Finding a crystal with a chosen substitution energy among silver-doped crystals

Our goal is a crystal with a substitution energy of 1.58 eV, within 0.10 eV, chosen from 13 silver-doped crystals. The calculations use r2SCAN in the unnamed plane-wave code, and we run them for one candidate at a time. Before we begin, it helps to look at the distance to the site's neighbours of each candidate. The values come from earlier calculations and are shown below.

```
candidate   crystal structure                      defect  mean distance to neighbours (Å)
GaCd2CuS4               I-42m  Ag-doped, cell of 40 atoms                             2.55
MgHgS2                     Cm  Ag-doped, cell of 32 atoms                             2.51
MgSe              zinc blende  Ag-doped, cell of 54 atoms                             2.64
Zn2GaCuS4               I-42m  Ag-doped, cell of 32 atoms                             2.47
FeNiSb                    R3m  Ag-doped, cell of 24 atoms                             2.68
Mg2Zn5O7                  R3m  Ag-doped, cell of 42 atoms                             2.21
In2AuSn2                 C222  Ag-doped, cell of 30 atoms                             2.90
Ti4O5                    I4/m  Ag-doped, cell of 36 atoms                             2.29
ThAl8Pd4               I4/mmm  Ag-doped, cell of 26 atoms                             2.73
NiCuPd4Sn2               Pmmm  Ag-doped, cell of 32 atoms                             2.81
ZnMoO4                   P2/c  Ag-doped, cell of 24 atoms                             2.22
Ti2Cu                  I4/mmm  Ag-doped, cell of 27 atoms                             2.81
CaCu2O3                  Pmmn  Ag-doped, cell of 48 atoms                             2.23
```

Among silver-doped crystals, a larger distance to the site's neighbours mostly goes together with a lower substitution energy, as earlier results show. This gives us a useful hint for choosing the next candidate.

We begin the search with Ag-doped GaCd2CuS4. The result is 0.17 eV.

Since the value is too low, a crystal with a smaller distance to the site's neighbours is chosen next. This is Ag-doped CaCu2O3, with 2.23 Å, and it gives 0.99 eV.

Too low. So the next pick has a smaller distance to the site's neighbours. Ag-doped Mg2Zn5O7, with 2.21 Å, gives 4.15 eV.

The result is above the target. Moving to a larger distance to the site's neighbours leads to Ag-doped ZnMoO4, whose distance to the site's neighbours is 2.22 Å. The calculation gives 3.70 eV.

The search has now run its course without finding the crystal it was looking for. Based on the results and the rule we followed, the distance to the site's neighbours of that crystal should lie between 2.22 Å and 2.23 Å. The remaining candidates all lie outside this range. For reference, the closest result was that of Ag-doped CaCu2O3, at 0.99 eV.